### Search over biaxial strain in the (100) plane for a target in-plane stress in Si3Ge3Sn2 (Cm)

At which biaxial strain in the (100) plane does the in-plane stress of Si3Ge3Sn2 (Cm) come to 0.82 GPa, within 0.20 GPa? GFN1-xTB calculations in tblite were used to find out. Runs were possible only at -1.6, -0.8, +0.8 and +1.6 %.

Run one was done at -1.6 % and gave -1.79 GPa. Because more stretching needs more tensile stress, and because the value so far was too low, the search continued with -0.8 %. This run gave -0.87 GPa. By linear estimate from the two latest runs, the target lay near +0.67 %. The next run used +0.8 % and gave 0.94 GPa. This was within the tolerance, and the search ended after three runs.

A complete log of the runs, in order of execution, follows.

| strain (%) | in-plane stress (GPa) |
|---|---|
| -1.6 | -1.79 |
| -0.8 | -0.87 |
| 0.8 | 0.94 |